Which of the crystals of space group R-3m has the wanted density

Which of 14 crystals of space group R-3m has a density of 7.76 g/cm³, within 0.30 g/cm³? We calculate the density for one candidate at a time with PBEsol in the unnamed plane-wave code.

The mean atomic mass of every candidate is already known and is listed below.

```
candidate  mean atomic mass (u)
Ti2HC                     27.19
MgMo                      60.13
SrLi4P2                   25.33
K                         39.10
SrHfN2                    73.53
Ru                       101.07
Mo                        95.95
Cs2BrF                    91.18
CrPdO2                    47.60
BiTe                     168.29
Bi2Te3                   160.15
PbS2                      90.44
In2Ni3Se2                 80.52
Si3Ge                     39.22
```

Within crystals of space group R-3m, earlier results show that the density is mostly higher when the mean atomic mass is higher. Candidates are chosen with this in mind.

1. For K, the first candidate, the calculation gives 0.91 g/cm³.
2. The result falls short of the target. We pick a crystal with a higher mean atomic mass, Bi2Te3 at 160.15 u, and obtain 7.92 g/cm³.

This crystal meets the target of 7.76 g/cm³, and the search stops here.